# Screening crystals of space group I-4m2 for a chosen band gap

Our goal is to find, among 15 crystals of space group I-4m2, a crystal with a band gap of 2.45 eV, to within 0.20 eV. The band gap is calculated with mBJ in VASP, one candidate at a time. These calculations use structures that were relaxed with a different method, PBE.

The mean atomic mass is known for each crystal on the list:

```json
[
  {"candidate": "Ti2SiSnO8", "mean atomic mass (u)": 30.9},
  {"candidate": "GeSb2S4", "mean atomic mass (u)": 63.5},
  {"candidate": "Zn4CdSe5", "mean atomic mass (u)": 76.9},
  {"candidate": "Hf2SiGeO8", "mean atomic mass (u)": 48.8},
  {"candidate": "Zn5TeSe2S2", "mean atomic mass (u)": 67.7},
  {"candidate": "RbMnCuS2", "mean atomic mass (u)": 53.6},
  {"candidate": "ZrHfSi2O8", "mean atomic mass (u)": 37.8},
  {"candidate": "VGaSi2O8", "mean atomic mass (u)": 25.4},
  {"candidate": "SnBi2Te4", "mean atomic mass (u)": 149.6},
  {"candidate": "GeSb2Te4", "mean atomic mass (u)": 118.1},
  {"candidate": "HfTiSi2O8", "mean atomic mass (u)": 34.2},
  {"candidate": "Zn5Te3Se2", "mean atomic mass (u)": 86.8},
  {"candidate": "ZrTiO4", "mean atomic mass (u)": 33.8},
  {"candidate": "Cd5Te3Se2", "mean atomic mass (u)": 110.3},
  {"candidate": "GeSb2Se4", "mean atomic mass (u)": 90.3}
]
```

Among crystals of space group I-4m2, earlier results show that a higher mean atomic mass mostly comes with a smaller band gap. This guides which candidate we try next.

Our first choice is SnBi2Te4, and we get 0.00 eV.

With the value below the target, Cd5Te3Se2 is tried next for its lower mean atomic mass of 110.3 u. The result is 1.56 eV.

If we draw a straight line through the last two points, the target sits near a mean atomic mass of 87.9 u. The nearest remaining candidate is Zn5Te3Se2, at 86.8 u, which gives 2.17 eV.

From the last two results, a straight line says we need a mean atomic mass of roughly 76.0 u. Among the remaining crystals, Zn4CdSe5 is nearest with 76.9 u. Its result is 2.40 eV.

This is the crystal we were looking for, so the search ends here.